# Pressure as a means of setting the mean nearest-neighbour distance of Na2YAuCl6 (Fm-3m)

The question addressed here is what pressure gives Na2YAuCl6 (Fm-3m) a mean nearest-neighbour distance of 2.8095 Å, within 0.0060 Å. It is answered by a sequence of PBE calculations in VASP. Calculations are available only at the following settings: 0, 2, 4 and 6 GPa.

The search begins at 4 GPa, where the result is 2.7678 Å.

So far the result is too low. It is known that pressure usually brings the atoms closer together. The search therefore moves to 2 GPa, which yields 2.8056 Å.

This lies within the tolerance around the target of 2.8095 Å, and the search ends after two runs.